# Which biaxial strain in the (001) plane gives GaP (zinc blende) the wanted minimum direct gap

This search looks for the biaxial strain in the (001) plane that gives GaP (zinc blende) a minimum direct gap of 2.30 eV, within 0.02 eV. Each run is a calculation with G0W0@PBE in VASP 6.6.1. The geometries used here were relaxed in advance with PBE. Runs were possible at a fixed set of values, namely 0, +0.8, +1.6 and +2.4 %.

At 0 %, the first calculation yields 2.45 eV. Starting at one end of the range gave a value above the target. The search can now only go in one direction. It continues with +1.6 %. The result there is 2.16 eV.

A linear estimate from the last two runs puts the target near +0.83 %. We run at +0.8 %, the nearest setting. The result is 2.30 eV. That counts as a match for 2.30 eV. The search stops after three runs.